## Dependence of the uniaxial stress of Th2CeO6 (Immm) on strain along [001] under uniaxial stress

The question is at which strain along [001] under uniaxial stress the uniaxial stress of Th2CeO6 (Immm) reaches 1.42 GPa, within 0.30 GPa. Calculations with r2SCAN+D4 in the unnamed code answer it. Calculations are available only at -1.6, -0.8, +0.8 and +1.6 %, so the answer must be chosen from these settings.

Starting at +1.6 % gives 3.18 GPa.
It is known that more stretching needs more tensile stress. The present value is too high, so the search moves to +0.8 % and obtains 1.59 GPa.
This agrees with the target of 1.42 GPa within the tolerance, so the search ends after two runs.